I want to know at what strain along [0001] under uniaxial stress the volume per atom of GaInAs2 (R3m) comes to 25.554 Å³, within 0.010 Å³, and I determine this from PBEsol calculations run in VASP 6.6.1. Runs are available only at 0, +0.5, +1 and +1.5 %.

At 0 % the result is 25.458 Å³. The value so far is too low. Since stretching a crystal usually gives it more volume, I moved to +0.5 %, which gave 25.527 Å³. Since the change went the right way but fell short, the next setting is +1 %, further along. Result: 25.598 Å³. Conclusion: no available setting gives 25.554 Å³ within tolerance. The results for +0.5 % and +1 %, which sit next to each other, fall on either side of it. +0.5 % comes closest with 25.527 Å³. Interpolating linearly between the two, I expect the target at about +0.69 %.